**Identifying a crystal with a prescribed minimum direct gap among crystals that contain vanadium**

We searched among 10 crystals that contain vanadium for one with a minimum direct gap of 1.404 eV, within 0.100 eV, calculating the minimum direct gap with r2SCAN in the unnamed code for one candidate at a time.

The following table gives, for each candidate, the formation energy known from earlier calculations.

| candidate | formation energy (eV/atom) |
|---|---|
| Sc3V3N8 (P-6) | -1.233 |
| ScVO4 (I4_1/a) | -3.121 |
| VAg3Te4 (P-43m) | -0.205 |
| VCoSi (half-Heusler) | -0.543 |
| Ba2VSbO6 (Amm2) | -2.558 |
| Li2NbVO6 (R-3) | -2.567 |
| Ta2NbVO10 (Pmm2) | -2.782 |
| YVO4 (I4_1/amd) | -3.301 |
| Sr2VInS6 (Pmm2) | -1.373 |
| Na3VO4 (I-42m) | -2.321 |

Earlier results for crystals that contain vanadium show that those with a higher formation energy mostly have a smaller minimum direct gap, and this trend guided the choice among the candidates. The initial calculation, for Na3VO4, gives 4.508 eV. As the value lies above the target, the search continued with VAg3Te4, which has a higher formation energy of -0.205 eV/atom and gives 0.838 eV. A straight line through the last two results puts the target at a formation energy of about -0.531 eV/atom. Of those left, VCoSi comes nearest (-0.543 eV/atom), and it gives 1.378 eV. The search concludes with VCoSi, whose value of 1.378 eV lies within the tolerance, after three runs.